# Finding the pressure that gives Cd4HgSe4S (R3m) a chosen lattice parameter a

Here the task is to find the pressure that brings the lattice parameter a of Cd4HgSe4S (R3m) to 4.19 Å, with a tolerance of 0.01 Å. The runs are done with PBEsol in Quantum ESPRESSO 7.5. I can only run the calculation at 0, 2, 4 and 6 GPa, so I will restrict the search to these settings.

My first calculation is at 0 GPa. It gives 4.28 Å. I have a value that is too high. Because pressure usually shortens the lattice parameters, the next setting to try is 4 GPa, and it yields 4.19 Å. This is close enough to the target of 4.19 Å, and the search ends after two runs.